## Selecting from crystals that contain tantalum by transverse speed of sound

Among 8 crystals that contain tantalum, the search looks for a transverse speed of sound of 4.050 km/s, within 0.080 km/s. Each candidate is calculated in turn with PBEsol in VASP. Earlier calculations give the following volume per atom for the candidates.

```json
[
  {"candidate": "Li2TaSbO6", "structure": "R3", "volume per atom (Å³)": 10.44},
  {"candidate": "LiTaSe2", "structure": "P6_3/mmc", "volume per atom (Å³)": 17.56},
  {"candidate": "Ta3V", "structure": "Fm-3m", "volume per atom (Å³)": 16.58},
  {"candidate": "TaNb6", "structure": "I4/mmm", "volume per atom (Å³)": 17.49},
  {"candidate": "KTaS3", "structure": "cubic perovskite", "volume per atom (Å³)": 22.26},
  {"candidate": "Hf3TaC4", "structure": "Pm-3m", "volume per atom (Å³)": 11.84},
  {"candidate": "TaFe3", "structure": "Fm-3m", "volume per atom (Å³)": 12.30},
  {"candidate": "TaWGe4", "structure": "P4/mmm", "volume per atom (Å³)": 15.38}
]
```

The choice is guided by earlier results for crystals that contain tantalum: where the volume per atom is larger, the transverse speed of sound is mostly lower.

The search starts with LiTaSe2, which gives 2.542 km/s.

To bring the value up, Li2TaSbO6 follows, whose volume per atom of 10.44 Å³ is smaller. Result: 3.997 km/s.

That matches the target of 4.050 km/s, so this is the crystal sought. The search ends after two runs.